## NaBi (P4/mmm): finding the thickness of a film with (110) faces that gives a chosen mean nearest-neighbour distance

We seek the thickness of a film with (110) faces at which the mean nearest-neighbour distance of NaBi (P4/mmm) comes to 3.1990 Å, within 0.0040 Å. Each run is a calculation with PBEsol in GPAW. Only the settings 4.8, 9.6, 14.4 and 19.2 Å can be computed.

The first run, at 14.4 Å, gives 3.2640 Å.

With the value above the target, a probe at 4.8 Å follows. It returns 3.1978 Å.

This value is close enough to the target of 3.1990 Å. No further run is needed.